Setting the density of TaNb2Al7Ni2 (Cm) by strain along [010] under uniaxial stress

This section determines the strain along [010] under uniaxial stress at which TaNb2Al7Ni2 (Cm) has a density of 6.034 g/cm³, within 0.010 g/cm³, using BEEF-vdW in VASP. For this search, the permitted settings are -3, -1.5, 0, +1.5 and +3 % and no others.

At 0 %, the first run gives 6.082 g/cm³.
It is known that stretching a crystal usually lowers its density. As the current value is too high, the next setting is +1.5 %, and it gives 6.030 g/cm³.
With this, the search is complete after two runs.